At which strain along the line at right angles to a shortest lattice vector under uniaxial stress does the minimum direct gap of As2S3 (single layer) reach 2.119 eV, within 0.004 eV? Calculations with PBEsol in GPAW answer this. Runs can only be done at -2, -1, 0, +1 and +2 %. Nothing in between is available.

The search begins at 0 %, with a result of 2.168 eV. The value is above the target. To find the direction, a second run is made at -2 %, giving 2.202 eV. A straight line through the last two runs reaches the target at about +2.9 %. The nearest available setting is +2 %, which gives 2.119 eV. The target of 2.119 eV is met within the tolerance, and the search finishes after three runs.